### Tuning the minimum optical phonon frequency of CaZnCdS3 (P3m1) by biaxial strain in the (0001) plane

The aim is to find the biaxial strain in the (0001) plane at which the minimum optical phonon frequency of CaZnCdS3 (P3m1) reaches 28.9 cm⁻¹, within 0.7 cm⁻¹. This is determined with PBE calculations in VASP. Runs are available at -2, -1, 0, +1 and +2 % and at no intermediate or further settings.

Starting at +1 %, the calculated value is 35.5 cm⁻¹. Too high a value was obtained. With only one run the direction is unknown, so a second one is done at 0 %. It gives 31.5 cm⁻¹. Drawing a straight line through the last two points puts the target near -0.7 %. The run at -1 %, the nearest available setting, gives 29.2 cm⁻¹. This meets the target within the tolerance. The search stops here, with three runs made in total.